A search among crystals that contain zinc for a chosen longitudinal speed of sound

Among 8 crystals that contain zinc, we look for a longitudinal speed of sound of 3.565 km/s, within 0.020 km/s. Calculations with bond-order in LAMMPS test the candidates one after another.

Earlier calculations give the volume per atom of each candidate. The table lists them.

```
candidate,structure,volume per atom (Å³)
ZnCd2Te3,Cm,31.681
ZnCd2Te3,Cmc2_1,31.686
ZnCdTe2,R3m,30.672
ZnCd4Te5,R3m,32.669
ZnTe,wurtzite,27.410
ZnCd7Te8,P3m1,33.170
ZnTe,zinc blende,27.389
ZnCdTe2,I-42d,30.524
```

Earlier results for crystals that contain zinc show a trend. Those with a larger volume per atom mostly have a lower longitudinal speed of sound. This guides the choice. Candidate one is ZnCdTe2 (R3m). Its calculated longitudinal speed of sound is 3.468 km/s. Too low. We move to a smaller volume per atom and pick ZnTe (wurtzite) (27.410 Å³). The result is 3.867 km/s. Next comes a linear estimate: a volume per atom of about 29.879 Å³. That points to ZnCdTe2 (I-42d), whose volume per atom is 30.524 Å³. It gives 3.499 km/s. The search ends here without a match. From the results so far and the rule behind the search, the wanted crystal should have a volume per atom between 27.410 Å³ and 30.524 Å³. None of the untried candidates falls in that range. The closest result came from ZnCdTe2 (I-42d), at 3.499 km/s.